## Identification of a crystal with a specified minimum direct gap among crystals of space group Cmc2_1

From a set of 11 crystals of space group Cmc2_1, a crystal with a minimum direct gap of 1.8 eV, allowing a deviation of 0.2 eV, is to be found. Each candidate is calculated individually in the unnamed plane-wave code at the HSE06 level.

Below, each candidate is listed with its volume per atom from earlier calculations.

| candidate | volume per atom (Å³) |
|---|---|
| Ga3PN2 | 13.858 |
| Mg2CdSeS2 | 24.683 |
| Ag2SiSe3 | 25.066 |
| Ge2N2O | 13.896 |
| ScTaO4 | 12.668 |
| LuTaO4 | 13.094 |
| LaTaO4 | 13.693 |
| Sr2MgSb2 | 34.202 |
| Sr2ZnAsP | 26.354 |
| TaZn2N3 | 12.703 |
| YTaO4 | 13.172 |

Earlier results for crystals of space group Cmc2_1 show that those with a larger volume per atom mostly have a smaller minimum direct gap. This is used to guide the choice of candidates.

For LaTaO4, the first candidate, the calculated minimum direct gap is 5.2 eV. The last result exceeds the target. A candidate with a larger volume per atom is therefore calculated: Sr2ZnAsP (26.354 Å³), which yields 1.2 eV. From the last two results, a linear estimate points to a volume per atom of roughly 24.455 Å³. Among those left, Mg2CdSeS2 is closest with 24.683 Å³. It returns 3.4 eV. A linear estimate from the last two results places the target near a volume per atom of 25.898 Å³. The closest remaining candidate is Ag2SiSe3, at 25.066 Å³, which yields 1.8 eV. The search ends here, since this crystal reaches the target of 1.8 eV within the tolerance after four runs.